**Identifying crystals that contain hafnium with a target Fermi velocity**

The aim is to identify, from 11 crystals that contain hafnium, a crystal whose Fermi velocity equals 7.84 ×10⁵ m/s with a tolerance of 0.20 ×10⁵ m/s. Candidates are calculated one after another with LDA (VWN) in FLEUR. Structural relaxation was carried out beforehand at the r2SCAN level. The candidates and their known values of the mean atomic mass are given in the following table.

| candidate | structure | mean atomic mass (u) |
|---|---|---|
| Hf2NbN | Cmmm | 116 |
| ZrHf2N | Cmmm | 116 |
| ZrHfSi2 | P4/mmm | 81 |
| HfTaC2 | P-6m2 | 96 |
| HfTaCN | R3m | 96 |
| HfTaCu2 | P-6m2 | 122 |
| Hf2TiN | Cmmm | 105 |
| HfPt | Cmcm | 187 |
| Hf2Mo | I4/mmm | 151 |
| HfAl | Cmcm | 103 |
| HfNbCN | P4/mmm | 74 |

In the case of crystals that contain hafnium, earlier work shows that a higher mean atomic mass is largely associated with a lower Fermi velocity, and the search is steered accordingly. We begin with HfTaCu2, for which the Fermi velocity is 2.89 ×10⁵ m/s. With the value too low, a lower mean atomic mass is sought, and HfNbCN (74 u) is selected. It returns 7.82 ×10⁵ m/s. This crystal therefore meets the criterion of 7.84 ×10⁵ m/s, and the search concludes after two runs.